Tuning the volume per atom of TaWN2 (Cm) through the biaxial strain in the (001) plane

This search seeks the biaxial strain in the (001) plane for which the volume per atom of TaWN2 (Cm) equals 11.887 Å³ within 0.020 Å³. All runs are PBEsol calculations in Quantum ESPRESSO 7.5. Only the settings -1.6, -0.8, 0, +0.8 and +1.6 % are available for calculation.

The first run, at 0 %, gives 12.008 Å³.

The last result was too high. The relevant physical fact is that stretching a crystal usually gives it more volume. Accordingly, -0.8 % was chosen next. This run gave 11.887 Å³. This is within the tolerance. The search is complete.